**Which of the crystals that contain aluminium has the formation energy I want?**

I look for a formation energy of -3.08 eV/atom, within 0.10 eV/atom, among 15 crystals that contain aluminium. The calculations are done with r2SCAN in GPAW, one crystal at a time. The following table gives the mean atomic mass of the candidates, which is known beforehand.

```json
[
  {"candidate": "Al3As2P (P3m1)", "mean atomic mass (u)": 43.6},
  {"candidate": "TiTaAl6 (C2/m)", "mean atomic mass (u)": 48.8},
  {"candidate": "TaNbAl2O8 (P2)", "mean atomic mass (u)": 38.0},
  {"candidate": "ZnAl2Te4 (I-4)", "mean atomic mass (u)": 90.0},
  {"candidate": "Al2GaSb3 (Imm2)", "mean atomic mass (u)": 81.5},
  {"candidate": "ScAlSnPbO6 (R3)", "mean atomic mass (u)": 49.4},
  {"candidate": "Al3GaInAs5 (Pm)", "mean atomic mass (u)": 64.0},
  {"candidate": "ZnAlInTe2S2 (C2)", "mean atomic mass (u)": 75.2},
  {"candidate": "Sc2AlInSi4O14 (C2)", "mean atomic mass (u)": 25.8},
  {"candidate": "Al2Ga3In5Sb10 (Pm)", "mean atomic mass (u)": 102.7},
  {"candidate": "AlGaInBiSb4 (Ama2)", "mean atomic mass (u)": 113.4},
  {"candidate": "Al3Pd2 (P-3m1)", "mean atomic mass (u)": 58.8},
  {"candidate": "AlIn5As2P4 (Pmm2)", "mean atomic mass (u)": 72.9},
  {"candidate": "AlGa2Co3 (I4/mmm)", "mean atomic mass (u)": 57.2},
  {"candidate": "Al3Cu2Ag (Fmm2)", "mean atomic mass (u)": 52.7}
]
```

Earlier results for crystals that contain aluminium show that those with a higher mean atomic mass mostly have a higher formation energy. I use this to guide my choice.

My first choice is ZnAlInTe2S2, with a result of -0.76 eV/atom. The result is too high. The next candidate should have a lower mean atomic mass, so I take Sc2AlInSi4O14, with 25.8 u, and obtain -3.06 eV/atom. Sc2AlInSi4O14 meets the target of -3.08 eV/atom with -3.06 eV/atom, after two runs.